**Finding a crystal with a chosen maximum zone-centre phonon frequency without LO shift among crystals of space group P-3m1**

The task is to find, among 12 crystals of space group P-3m1, a crystal with a maximum zone-centre phonon frequency without LO shift of 2097 cm⁻¹, to within 20 cm⁻¹. Each candidate is calculated separately with PET-MAD-S 1.6 in UPET.

We start from what is known. The following table lists the mean atomic mass of each candidate.

```
candidate   mean atomic mass (u)
TaMo2N3                       69
Zr3CN2                        52
Sc2InN3                       41
Ca2AsF                        44
KInBr2                        78
NaLiV2O4                      24
InAuPd2                      131
Al2GaH9                       11
Ta5NbC6                       89
Lu2InN3                       84
HfTa2N3                       97
Rb4NbGaF12                    41
```

For crystals of space group P-3m1, earlier results suggest a pattern. Where the mean atomic mass is higher, the maximum zone-centre phonon frequency without LO shift is mostly lower. We let this guide the search.

We begin with Ta5NbC6. Its maximum zone-centre phonon frequency without LO shift comes out as 624 cm⁻¹. We are below the target, so the next crystal should have a lower mean atomic mass. Al2GaH9 fits, with 11 u, and gives 2105 cm⁻¹. This crystal meets the target of 2097 cm⁻¹. The search took two runs.